I now ask what strain along [010] under uniaxial stress brings the volume per atom of FeCo2Ni2Ru (Pm) to 11.608 Å³, allowing a tolerance of 0.008 Å³. To find out, I carried out a series of PET-OMat-S calculations in UPET 0.3.1. The available data are limited to the settings -1, 0, +1 and +2 %.

I started the search at 0 %, where the value comes out as 11.505 Å³. It is known that stretching a crystal usually gives it more volume. With the current value too low, this points me towards +2 %, where the result is 11.610 Å³. The result falls within the tolerance, and two runs were enough to reach it. An interpolation between the runs puts the setting for exactly 11.608 Å³ at roughly +1.96 %.